### The Young's modulus of crystals of space group Pa-3: a targeted search

Which of 9 crystals of space group Pa-3 has a Young's modulus of 199 GPa, within 5 GPa? The Young's modulus was calculated for one candidate at a time with PET-OMAD-S in UPET. The table below gives, for each candidate, the formation energy obtained in earlier calculations.

\begin{tabular}{lr}
\hline
candidate & formation energy (eV/atom) \\
\hline
SiP2 & -0.1977 \\
GaAs & -0.1927 \\
RhSe2 & -0.4659 \\
PdSb2 & -0.3702 \\
PtP2 & -0.7801 \\
InAs & -0.1121 \\
PtAs2 & -0.5224 \\
SiSb2 & 0.2026 \\
AuSb2 & -0.0866 \\
\hline
\end{tabular}

For crystals of space group Pa-3, earlier results indicate that the Young's modulus is mostly lower where the formation energy is higher. The choice of candidates follows this tendency.

The search begins with GaAs, which gives 94 GPa. The value lies below the target. PtAs2, whose formation energy is lower at -0.5224 eV/atom, is therefore calculated next and gives 196 GPa. This is the crystal that was looked for, and the search concludes after two runs.